**Electron affinity across films that contain aluminium: progress toward a match**

We set out to find which of 8 films that contain aluminium has an electron affinity of 5.158 eV, within 0.100 eV, calculating the electron affinity with PBE in ABINIT 10.8.3 for one candidate at a time. Structural relaxation had already been carried out with PBEsol before these values were calculated.

The table below lists the band gap of the candidates, taken from calculations carried out earlier.

```
candidate       crystal structure                    film  band gap (eV)
Al2Si2O7(001)                C2/c                  13.2 Å            4.8
AlGa2P3(11-20)               P3m1                   5.8 Å            0.4
Al2O3(0001)                  R-3c                   6.5 Å            5.1
Sc5AlN6(10-10)               P31m                   5.4 Å            0.9
AlN(110)              zinc blende                   4.6 Å            1.6
Al3InO6(0001)                   –  9 Å, In at the surface            2.1
AlH3(010)                    Pnnm                   3.7 Å            3.2
AlP(110)              zinc blende                   5.8 Å            0.4
```

The selection was guided by the trend seen earlier for films that contain aluminium, in which a larger band gap mostly comes with a smaller electron affinity.

We began with AlN(110) and obtained an electron affinity of 3.530 eV.

Since the value lay below the target, the next candidate was AlGa2P3(11-20), which has a smaller band gap of 0.4 eV, and its calculation returned 5.072 eV.

With this result the sought crystal had been found, and no further candidates were examined.